The aim is to find the biaxial strain in the (0001) plane that brings the density of Si3Ge3N8 (P-6) to 4.146 g/cm³, within 0.010 g/cm³. This is done by a sequence of calculations with PET-OMat-S in UPET. The settings open to calculation are restricted to 0, +1.2, +2.4 and +3.6 %.

At 0 %, the first run yields 4.232 g/cm³. The value obtained so far is too high. Since stretching a crystal usually lowers its density, the next run is made at +1.2 %, which gives 4.152 g/cm³. Since this falls within the tolerance, the search is complete, two runs having been made.